Selecting among crystals of space group Pm by shear modulus

Which of 11 crystals of space group Pm has a shear modulus of 80.7 GPa, within 3.0 GPa? To answer this, the candidates are calculated one at a time with PET-OMAD-S in UPET 0.3.1. Earlier calculations give the volume per atom for every candidate. They are listed below.

| candidate | volume per atom (Å³) |
|---|---|
| GeSn2Pb | 33.15 |
| Al3In3Sb5As | 30.54 |
| ZrTa3Si4 | 15.53 |
| AlIn5B2P8 | 20.77 |
| Al4Ga4SbAs7 | 23.49 |
| Sc2V2AlGaAs2 | 16.18 |
| HfTi2NbSi8 | 14.57 |
| Li6CrSiO8 | 10.22 |
| Ge2TeSe | 24.66 |
| Al3Ga2In3As8 | 24.73 |
| Zr7HfC2N6 | 11.97 |

Earlier work on crystals of space group Pm gives a rule. A larger volume per atom mostly means a lower shear modulus. The search follows this rule.

First, Ge2TeSe is calculated. The result is 24.1 GPa.

Since this is too low, HfTi2NbSi8 is chosen next. Its volume per atom, 14.57 Å³, is smaller. It gives 92.9 GPa.

On a straight line through the last two points, the target lies at a volume per atom of about 16.36 Å³. Sc2V2AlGaAs2, with 16.18 Å³, is nearest among those left. Its result is 59.5 GPa.

A linear estimate from the last two results places the target near a volume per atom of 15.16 Å³. The closest remaining candidate is ZrTa3Si4 (15.53 Å³). It gives 91.5 GPa.

The wanted volume per atom lies between 15.53 Å³ and 16.18 Å³, judging by the results and the rule that guided the search. No untried candidate falls in this range. The search therefore ends here, after four runs. The closest value was 91.5 GPa, for ZrTa3Si4.